The aim here is to find at which pressure the density of Al2InSb3 (P3m1) comes to 4.819 g/cm³, within 0.020 g/cm³. I answer this with MACE-MPA-0+D3(BJ) calculations in MACE 0.3.16. Calculations can be carried out only at the following settings: 0, 1.5, 3 and 4.5 GPa.

I began at 3 GPa and obtained 5.065 g/cm³. It is known that pressure raises the density. As my value so far was too high, I moved to 0 GPa, where the calculation gave 4.819 g/cm³. The result agrees with the target within the tolerance, and the search was complete after two runs.